Worked example: the pressure at which Si7SnC8 (Cm) reaches a given lattice parameter a

The task is to find the pressure at which Si7SnC8 (Cm) has a lattice parameter a of 21.1765 Å, within 0.0100 Å. Each trial is an r2SCAN calculation in VASP. It should be borne in mind that the computations are limited to 0, 3, 6 and 9 GPa.

The first run, at 9 GPa, gives 21.0063 Å. It is known that pressure usually shortens the lattice parameters. With the present result too low, that points us towards 6 GPa, and the calculation there gives 21.0925 Å.

A straight line through the last two runs reaches the target at about 3.1 GPa. The nearest available setting is 3 GPa, which gives 21.1833 Å. This lies within the tolerance, so we are finished after three runs.